### Search over strain along [001] under uniaxial stress for a chosen Fermi velocity of Fe2CoNi (P4/mmm)

At which strain along [001] under uniaxial stress does the Fermi velocity of Fe2CoNi (P4/mmm) come to 2.44 ×10⁵ m/s, within 0.01 ×10⁵ m/s? This was determined from LDA calculations in Quantum ESPRESSO 7.5. It should be kept in mind that calculations are possible at -0.5, 0, +0.5 and +1 % and at no other settings.

Starting at +0.5 %, the result is 2.35 ×10⁵ m/s. This is too low, and from one run the direction to go is not known, so a second run is made at -0.5 %. It gives 2.44 ×10⁵ m/s. This falls within the tolerance, so the search is complete after two runs.